# The volume per atom of MgAlAu2 (P6_3/mmc) as a function of strain along [0001] under uniaxial stress

At which strain along [0001] under uniaxial stress does the volume per atom of MgAlAu2 (P6_3/mmc) reach 18.139 Å³, within 0.020 Å³? I answer this question with calculations using PBE in the unnamed plane-wave code. The available data are limited to the settings -3, -2, -1 and 0 %.

The run at 0 %, with which I began, gives 18.363 Å³. It is known that stretching a crystal usually gives it more volume. With the current value too high, this points me towards -1 %, where the result is 18.256 Å³. Drawing a straight line through the two most recent points, I expect the target at about -2.1 %. The nearest setting I can use is -2 %, giving 18.151 Å³. The result falls within the tolerance, and three runs were enough to reach it.